The goal is a volume per atom of 10.60 Å³, within 0.03 Å³, for ZrO2 (fluorite). The setting to adjust is the pressure, and each run uses PBEsol in GPAW 26.7.0. You may choose from 0, 4, 8, 12 and 16 GPa, and no other settings are possible.

A first calculation at 0 GPa yields 10.76 Å³.

So far the result is too high, and it is known that pressure lowers the volume per atom. The search therefore continues with 8 GPa and obtains 10.44 Å³.

Next, a linear estimate from the last two runs gives about 4.0 GPa, so the run is made at 4 GPa. It gives 10.59 Å³.

That is close enough to 10.60 Å³ to lie within the tolerance, so the search stops after three runs.